We look for the biaxial strain in the (0001) plane that brings the mean nearest-neighbour distance of BaVSe3 (P6_3/mmc) to 2.729 Å, to within 0.001 Å, calculating with PET-OMat-S in UPET. The settings available for the runs were -1, 0, +1 and +2 %, and no others.

The first run, at 0 %, gives 2.721 Å.

The value so far is too low. Since stretching a crystal usually moves its atoms apart, the next setting should lie on the side that corrects this, so we try +2 %, which gives 2.738 Å.

Drawing a straight line through the last two results, we expect the target at about +0.9 %. The nearest setting we can use is +1 %. It gives 2.730 Å.

That is close enough to the target of 2.729 Å, and the search stops after three runs.

All of the runs described above are gathered in the table that follows, in the order they were made.

| strain (%) | mean nearest-neighbour distance (Å) |
|---|---|
| 0 | 2.721 |
| 2 | 2.738 |
| 1 | 2.730 |